There are 12 crystals of space group P4/nmm to choose from. We want one with a Young's modulus of 92.0 GPa, give or take 9.0 GPa. Each candidate is calculated in turn with PBEsol in the unnamed code.

The mean nearest-neighbour distance of every candidate is already known from earlier calculations. Here they are.

| candidate | mean nearest-neighbour distance (Å) |
|---|---|
| Ta2Ni3 | 2.57 |
| NaMgAs | 2.78 |
| CaPdBN | 1.84 |
| TaNbAl6 | 2.71 |
| ThNi2P2 | 2.44 |
| Cr4AlGa | 2.44 |
| La2SbTe3 | 3.20 |
| NaMgP | 2.69 |
| NaMgBi | 3.06 |
| NiPd2IrGe2 | 2.42 |
| NaMgSb | 2.98 |
| LiMgAs | 2.61 |

A rule of thumb guides the next pick. In earlier results for crystals of space group P4/nmm, those with a larger mean nearest-neighbour distance mostly have a lower Young's modulus. For NaMgAs, the first candidate, the Young's modulus is 52.4 GPa. That falls short. Next is LiMgAs, whose mean nearest-neighbour distance is smaller at 2.61 Å. The calculation yields 93.5 GPa. That is close enough to 92.0 GPa. The search among the crystals ends here.